The task: find the biaxial strain in the (001) plane that gives TiNb2WO8 (Pm) a mean nearest-neighbour distance of 1.989 Å, within 0.001 Å. We use r2SCAN in VASP 6.6.1. The available runs use -0.8, 0, +0.8 and +1.6 %, and nothing lies in between.

At 0 %, the first calculation yields 1.979 Å. So far the value is too low. We know that stretching a crystal usually moves its atoms apart. This points to +0.8 % as the next setting, and it yields 1.984 Å. The last two runs, joined by a straight line, point to about +1.60 %. At +1.6 %, the nearest available setting, we find 1.989 Å. This meets the target of 1.989 Å within the tolerance, after three runs in total.